Exercise: find the thickness of a film with (0001) faces for which the electron affinity of SiO2 (P3_221) equals 4.558 eV to within 0.010 eV. We use r2SCAN, as implemented in VASP 6.6.1. The crystal structures were relaxed beforehand with PBE. The allowed settings are 7.4, 11, 14.7 and 18.4 Å, and no others.

Step 1: run at 11 Å. The value is 4.632 eV. That is too high. A single point does not show the trend. A run at 14.7 Å gives 4.588 eV.

The value moved toward the target without reaching it. So we go further, to 18.4 Å. The result is 4.560 eV. The tolerance is met. The search took three runs.